Screening crystals of space group I-42m for a target band gap

This brief searches 10 crystals of space group I-42m for a band gap of 1.706 eV within 0.100 eV. Candidates are calculated one by one with r2SCAN in GPAW 26.7.0.

Earlier calculations give the following formation energy for each candidate.

```
candidate	formation energy (eV/atom)
In3TlS4	-0.4177
SrHfAl2O6	-3.2597
Li2MgGeSe4	-1.0457
CaZn3O4	-1.9446
SrTiAl2O6	-3.0444
Cu2HgSbS4	-0.2414
SrZrAl2O6	-3.2758
CaRu2PbO6	-1.5619
Li2CdSiTe4	-0.6264
Ga3InSb4	-0.2373
```

Among crystals of space group I-42m, a higher formation energy has mostly gone with a smaller band gap in earlier results. The choice follows this.

Candidate one is SrHfAl2O6: 3.674 eV. As the value is above the target, Li2MgGeSe4 is chosen next for its higher formation energy of −1.0457 eV/atom. It yields 2.164 eV. A linear estimate from the last two results places the target near a formation energy of −0.3742 eV/atom. The closest remaining candidate is In3TlS4, at −0.4177 eV/atom, which gives 0.416 eV. A straight line through the last two results puts the target at a formation energy of about −0.8812 eV/atom. Of those left, Li2CdSiTe4 comes nearest (−0.6264 eV/atom) and gives 1.639 eV. That matches the target of 1.706 eV within the tolerance, so this is the crystal looked for, found after four runs.